# Finding the share of Te replaced by S that gives MgTe (wurtzite) a target bulk modulus

Goal: the share of Te replaced by S at which MgTe (wurtzite) has a bulk modulus of 59.70 GPa, within 1.00 GPa. Calculations with HSE06 in VASP 6.6.1. The settings are limited to 0, 25, 50, 75 and 100 %.

Start at 25 %, giving 40.63 GPa. The value is below target. One run does not show which way to go, so 75 % is tried next, giving 51.70 GPa. Moving further the same way, to 100 %: 59.76 GPa. Done: 100 % gives 59.76 GPa, close enough to 59.70 GPa, in three runs.